The task is to identify which of 16 crystals that contain iodine reaches a volume per atom of 18.172 Å³ within 1.000 Å³. Calculations with SevenNet-0 in SevenNet treat one candidate at a time. The mean atomic mass of each candidate is already known and is listed below.

```
candidate	structure	mean atomic mass (u)
NaBi4IO6	P6/mmm	90.2
K2Au2I3F3	Fmm2	91.0
K2InAuI6	P4/mmm	115.1
LiI3O8	P-4	43.0
Cs2TeI6	Fm-3m	128.3
BaPbI2F2	R-3m	106.1
Rb2HfI3Cl3	Fmm2	92.9
RbK2BiI6	Fm-3m	113.4
CaMgAsI	Pmm2	66.6
KIO4	I4_1/a	38.3
BaPIO2	Cmcm	65.4
Cs3SnPb2I9	P-3m1	138.3
Sc8P3I3	C2/m	59.5
Bi4AsTe4I	C2/m	154.8
Cs6I4O	R-3c	120.1
K3ScI6	Fm-3m	92.4
```

Among crystals that contain iodine, a higher mean atomic mass mostly goes with a larger volume per atom, according to earlier results. The search makes use of this. First, K3ScI6 is calculated, giving a volume per atom of 48.465 Å³. This result is too high, so the next candidate has a lower mean atomic mass: KIO4, with 38.3 u. It gives 18.680 Å³. This is the crystal that was looked for, and the search ends.